## Screening crystals that contain nickel by Young's modulus

Which of 12 crystals that contain nickel has a Young's modulus of 66.7 GPa, within 8.0 GPa? The Young's modulus is calculated with PET-OMat-S in UPET 0.3.1, one candidate at a time.

Table: volume per atom for each candidate, taken from earlier calculations.

\begin{tabular}{lrr}
\hline
candidate & structure & volume per atom (Å³) \\
\hline
Zr2NiAg & P4/mmm & 18.21 \\
Ni3RhRu & Cm & 12.05 \\
MnFe2Ni3 & C2/m & 11.43 \\
MnNi6Pt & Fm-3m & 11.74 \\
TaMnAlNi & F-43m & 13.39 \\
Ni3Au5Sn8 & P-3m1 & 21.03 \\
VNi2Sn & Heusler & 13.77 \\
MnFe5CoNi & P4/mmm & 11.34 \\
TaCoNiRu & Pmmm & 13.11 \\
CoNi2Sn2S2 & C2/m & 16.32 \\
NiCu2Ru & Cm & 12.18 \\
VCo2Ni2Mo & C2 & 11.77 \\
\hline
\end{tabular}

Among crystals that contain nickel, a larger volume per atom mostly goes with a lower Young's modulus, as earlier results show. The search uses this to pick candidates.

First comes TaCoNiRu, whose Young's modulus is 293.3 GPa.

This is too high, so the next candidate has a larger volume per atom: Ni3Au5Sn8, at 21.03 Å³. It gives 74.1 GPa.

Its value matches the target of 66.7 GPa within the tolerance, so this is the crystal we were looking for.